## Choice of biaxial strain in the (001) plane for a set band gap of SrHfO3 (I4/mcm)

This entry seeks the biaxial strain in the (001) plane at which SrHfO3 (I4/mcm) has a band gap of 3.932 eV. A deviation of 0.010 eV is accepted. The runs use PBE in VASP. Runs are available only at the following settings: 0, +1.5, +3 and +4.5 %.

At 0 % the result is 4.066 eV.

The opening run used the extreme setting at one end. Its value lay above the target. The remaining candidates all lie on one side of it. Of these, +3 % comes next. It yields 3.929 eV. This value counts as a match for the target of 3.932 eV. The search ends here.